## Finding the pressure that gives CaSnB2O6 (R-3) its target minimum direct gap

The question for CaSnB2O6 (R-3) is at which pressure its minimum direct gap reaches 4.55 eV, within 0.04 eV. We answer it with AM05 calculations in SIESTA. Structural relaxation was done separately and earlier, with PBE. The settings available for runs are 0, 4, 8, 12 and 16 GPa, and only those.

The first run, at 0 GPa, gives 3.94 eV. The starting run used an end-of-range setting, and the result undershot. Only one side is left to try, so 4 GPa comes next, with a result of 4.16 eV.

A linear estimate from the last two points puts the target near 11.1 GPa, so we run the closest setting, 12 GPa, and get 4.54 eV. Good enough: it is inside the tolerance band around 4.55 eV, so no further runs are needed.